Using the share of Te replaced by S to reach a target lattice parameter b for CdCu2SnTe4 (I-42m)

In this example, the question is at which share of Te replaced by S the lattice parameter b of CdCu2SnTe4 (I-42m) reaches 7.87 Å, within 0.05 Å. To answer it, we run calculations with PBEsol in VASP. In this tutorial, the only settings we can run are 0, 12.5, 50, 75 and 100 %.

Our first try is at 0 %, and it gives 8.78 Å.

Because we started at an extreme setting and the result was too high, there is only one direction left to go. Next comes 50 %, which gives 8.29 Å.

From the last two runs, a linear estimate puts the target at roughly 93 %. We take 100 %, the nearest available setting, and obtain 7.84 Å.

We are now within the tolerance, which ends the search after three runs.